Searching among crystals of two elements for a wanted shear modulus

Target: a shear modulus of 61.43 GPa, with a tolerance of 3.00 GPa. Candidates: 14 crystals of two elements. Each is calculated in turn with PET-OMAD-S in UPET 0.3.1. The candidates and their volume per atom, as found in earlier calculations, are these:

| candidate | structure | volume per atom (Å³) |
|---|---|---|
| MgW2 | cubic Laves | 17.68 |
| CaF2 | Pnnm | 15.66 |
| TaAl3 | I4/mmm | 15.58 |
| AgW4 | I4/m | 15.95 |
| NiCu3 | P-6m2 | 11.03 |
| Al3Cu4 | C2/m | 12.81 |
| ZnS | P6_3mc | 19.23 |
| Sb4C3 | R-3m | 18.47 |
| NbW | Fd-3m | 16.50 |
| P2Se | I4_1/amd | 16.89 |
| MoGe2 | I4/mmm | 14.80 |
| CdSe | wurtzite | 28.16 |
| YSb | rock salt | 28.58 |
| ReMo | CsCl type | 14.99 |

For crystals of two elements, earlier results show that the shear modulus is mostly lower where the volume per atom is larger. We let this guide the search.

1. The calculation for ReMo, our first candidate, gives a shear modulus of 89.14 GPa.
2. The value is above the target. A larger volume per atom is therefore sought, and Sb4C3 (18.47 Å³) is calculated next, giving 33.83 GPa.
3. A linear estimate based on the last two results gives a volume per atom of about 16.73 Å³. The closest remaining candidate, P2Se with 16.89 Å³, gives 60.36 GPa.

This is the crystal we were looking for, so the search ends here.